In this exercise we look for the pressure at which Sr2Ti3PbO9 (P4/mmm) has a density of 6.62 g/cm³, within 0.02 g/cm³. The calculations are done with r2SCAN in VASP. The setting cannot be varied freely here, because results can be obtained at 0, 4, 8 and 16 GPa and at no other values.

We begin at 0 GPa and obtain 6.15 g/cm³. So far the value is too low. Since pressure raises the density, the next setting should lie on the side that corrects this, and we therefore try 4 GPa, which gives 6.27 g/cm³. A linear estimate from the last two points puts the target at roughly 15.7 GPa, so the next run is at 16 GPa, the nearest setting we can use. It yields 6.61 g/cm³. Since this is close enough to the target of 6.62 g/cm³, no further runs are needed.